## Finding the pressure that gives Mo (bcc) the density we want

To find the pressure at which the density of Mo (bcc) comes to 10.873 g/cm³ (within 0.020 g/cm³), I did a series of LDA calculations with VASP. Only 0, 2.5, 5, 7.5 and 10 GPa are available as settings for these runs.

The first run, at 0 GPa, gave 10.535 g/cm³. With the current value too low, and given that pressure raises the density, the sensible next step was 5 GPa. It produced 10.709 g/cm³. Going by a straight line through the last two points, about 9.7 GPa should hit the target. The nearest setting, 10 GPa, gave 10.874 g/cm³. Since that falls inside the tolerance, no further runs were needed. In total it took three runs.

I have put every run mentioned above into the table below, listed in the order they were carried out.

| pressure (GPa) | density (g/cm³) |
|---|---|
| 0 | 10.535 |
| 5 | 10.709 |
| 10 | 10.874 |